The biaxial strain in the (110) plane at which the mean nearest-neighbour distance of Al3GaIn2P6 (P-4m2) reaches 2.3819 Å, within 0.0010 Å, is sought here by calculations with r2SCAN in the unnamed plane-wave code. The settings considered here are restricted to -3, -2, -1 and 0 %.

The first run, at 0 %, yields 2.4058 Å. It is known that stretching a crystal usually moves its atoms apart. With the current value too high, the calculation was therefore repeated at -2 %, which yielded 2.3898 Å. A linear estimate from the last two runs places the target near -3.0 %. The closest setting available is -3 %, and it yields 2.3819 Å. With this value, the target of 2.3819 Å is met within the tolerance, so the search was ended after three runs.